# Finding the biaxial strain in the (0001) plane that gives Ga2CS (P3m1) the wanted band gap

The goal is to find the biaxial strain in the (0001) plane at which the band gap for Ga2CS (P3m1) comes to 1.824 eV, within 0.010 eV. I ran HSE06@PBE calculations in GPAW at several settings. The crystal structures were relaxed beforehand with a different method, PBE. Keep in mind that runs are only possible at 0, +1, +2 and +3 %, so the answer has to be one of those settings.

The first run, at 0 %, gives 1.890 eV. That first value was too high, and because it came from the setting at the edge of the range, there's just one direction left to try. +1 % came next and gave 1.828 eV. Good enough, as it's inside the tolerance, and the search ends there.